At which biaxial strain in the (110) plane the strain normal to the plane of AlB3N4 (P-4m2) comes to -1.98 %, within 0.20 %, is settled here by calculations with PET-OMat-S in UPET 0.3.1. Only the settings -3, -1.5, +1.5 and +3 % were available for the runs.

With -3 % as the first setting, the result is 1.84 %. It is known that a crystal that is stretched in a plane usually gets thinner across it. With the present value too high, the next run therefore uses -1.5 %, which yields 0.91 %.

Linear estimation from the last two runs gives about +3.2 %. Of the available settings, +3 % lies nearest, and it yields -1.98 %. Since this result is close enough to the target of -1.98 %, the search ends.

In the table below, the runs described above appear in the order in which they were carried out.

```
strain (%)  normal strain (%)
-3                       1.84
-1.5                     0.91
3                       -1.98
```